Among 12 crystals of the NiAs type, a crystal is sought whose Fermi velocity equals 4.84 ×10⁵ m/s to within 0.30 ×10⁵ m/s. Candidates are calculated one after the other with r2SCAN in VASP. All values refer to crystal structures that had been relaxed with PBE in an earlier step. The mean atomic mass of each candidate is already known and is listed below.

```
candidate  mean atomic mass (u)
LaY                         114
FeTe                         92
PtBi                        202
CrAs                         63
TiS                          40
GaBi                        139
PdSe                         93
TaN                          97
FeO                          36
SnP                          75
CrPb                        130
PdSb                        114
```

For crystals of the NiAs type, earlier results indicate that the Fermi velocity is mostly higher where the mean atomic mass is higher. The choice of the next candidate follows this.

For FeTe, the first candidate, the calculated Fermi velocity is 3.39 ×10⁵ m/s.

With the value too low, PdSb is chosen next for its higher mean atomic mass of 114 u. Its result is 7.93 ×10⁵ m/s.

A straight line through the last two results puts the target at a mean atomic mass of about 99 u. Of those left, TaN comes nearest (97 u), and it gives 5.00 ×10⁵ m/s.

The result matches the target of 4.84 ×10⁵ m/s, so this is the crystal that was looked for.